Which of 12 crystals that contain selenium has a band gap of 0.573 eV, within 0.050 eV? We calculate the band gap with PBE+D3 in CP2K 2026.2, one candidate at a time. The structures used here come from an earlier relaxation with PBE+D3(BJ).

For every candidate, the mean atomic mass is known in advance and listed below.

```
candidate          mean atomic mass (u)
AlGaIn4Se3S3 (Cm)                  74.1
GaSbTeSe2 (Cm)                     95.4
Sn2Se3S (P3m1)                     84.4
Sb2Se3 (Pnma)                      96.1
AlInSe2 (Cm)                       74.9
AuSe (C2/m)                       138.0
Al2In4Se3S3 (Cm)                   70.5
BiSb3Se5S (Cm)                    100.1
Sn4SeS7 (Cm)                       64.9
HgSe (P3_221)                     139.8
Ga8Te3Se3S2 (Cm)                   77.6
In2Sb2Te3Se3 (Cm)                 109.3
```

For crystals that contain selenium, earlier results point to an opposite trend: a higher mean atomic mass mostly means a smaller band gap. That trend guides our choice.

1. Starting with In2Sb2Te3Se3, we find a band gap of 0.188 eV.
2. We are too low, which points to a crystal with a lower mean atomic mass. With 84.4 u, Sn2Se3S fits, and it gives 0.435 eV.
3. A linear estimate from the last two results suggests a mean atomic mass of roughly 70.5 u. Al2In4Se3S3, with 70.5 u, is the nearest candidate left, and its result is 1.256 eV.
4. From a straight line through the previous two results, the target should sit at a mean atomic mass near 82.1 u. The best match left is Ga8Te3Se3S2, whose mean atomic mass is 77.6 u, and it gives 0.595 eV.

That makes this crystal the one we wanted, and the search is done.